In this part we want to find which of 10 crystals of space group R3m has a band gap of 4.58 eV, within 0.20 eV. The band gap is calculated for one candidate at a time with G0W0@PBE in VASP 6.6.1. For the crystal structures we relied on a previous relaxation done with r2SCAN.

Here is the mean atomic mass of each candidate, which is known before the search starts.

| candidate | mean atomic mass (u) |
|---|---|
| RbGeI3 | 107.8 |
| KGeI3 | 98.5 |
| AlBN2 | 16.5 |
| Si3Ge | 39.2 |
| CsGeI3 | 117.2 |
| KNbO3 | 36.0 |
| NaGeI3 | 95.3 |
| CsYBr2Cl2 | 75.4 |
| SnPbSeS | 109.2 |
| GaAlSb2 | 85.1 |

Previous results for crystals of space group R3m suggest that the mean atomic mass and the band gap tend to move in opposite directions: a higher mean atomic mass mostly means a smaller band gap. We let this guide our choice.

For RbGeI3, our first candidate, we get a band gap of 1.47 eV. The result is too low. Si3Ge, with a mean atomic mass of 39.2 u, is a candidate with a lower mean atomic mass, and it gives 1.02 eV. The result for Si3Ge is further from the target than before, which the rule of thumb did not predict. The mean atomic mass is only part of the story, and the search goes on. Since the result lies below the target, we turn to a crystal with a lower mean atomic mass, namely AlBN2 at 16.5 u. It gives 4.65 eV. Since this is within the tolerance of the target, we can stop here.